At which biaxial strain in the (110) plane does the density of MnFe2Ni5Pd4 (P4mm) reach 10.06 g/cm³, within 0.02 g/cm³? This is answered with PET-OMat-S calculations in UPET. The available settings are limited to -3.6, -2.4, -1.2 and 0 %.

Run 1 at 0 % yields 9.59 g/cm³. The last result was too low. Given that stretching a crystal usually lowers its density, -1.2 % is chosen next. It yields 9.78 g/cm³. Right direction, too short a step. The next run, at -3.6 %, gives 10.05 g/cm³. This is within tolerance. The search ends.